**Finding the strain along [010] under uniaxial stress that gives YAl2N3 (Cmc2_1) a target uniaxial stress**

The aim is to find the strain along [010] under uniaxial stress at which YAl2N3 (Cmc2_1) has a uniaxial stress of 1.652 GPa to within 0.300 GPa, using PBEsol in Quantum ESPRESSO. Calculations can only be run at the following settings: -2, -1, +1 and +2 %.

Starting at -2 %, we obtain -3.214 GPa. Because more stretching needs more tensile stress, a result that is too low calls for a move towards -1 %. That run gives -1.633 GPa. From the last two runs, a linear estimate gives roughly +1.1 %. The run at +1 %, the closest available, yields 1.682 GPa. That is within the tolerance of the target, so the search stops here.